## Screening crystals of space group Imma by band gap

We search 11 crystals of space group Imma for a band gap of 2.90 eV, with a tolerance of 0.20 eV. Candidates are calculated one by one using HSE06 in VASP. Before the calculations, each structure was relaxed using r2SCAN.

Below, the candidates are listed with their known mean atomic mass.

| candidate | mean atomic mass (u) |
|---|---|
| ZrSnS4 | 56.36 |
| BaHfTi2O7 | 47.60 |
| GaInAs2 | 83.60 |
| Ca3GeS | 44.98 |
| MgZnSiO4 | 25.97 |
| Sr2BiSb2P | 109.79 |
| ZnAlGaO4 | 32.30 |
| NbInTe4 | 119.69 |
| SrTiO3 | 36.70 |
| Zn2SnO4 | 44.78 |
| NbSbTe4 | 120.84 |

Within crystals of space group Imma, earlier results show that the band gap is mostly smaller when the mean atomic mass is higher. Candidates are chosen with this in mind.

1. For ZrSnS4, the first candidate, the calculation gives 1.18 eV.
2. We need a higher value and therefore a lower mean atomic mass. The next candidate, MgZnSiO4 (25.97 u), yields 5.16 eV.
3. A straight line through the last two results puts the target at a mean atomic mass of about 43.23 u. Of those left, Zn2SnO4 comes nearest (44.78 u), and it gives 2.80 eV.

The result matches the target of 2.90 eV, so this is the crystal sought. The search ends after three runs.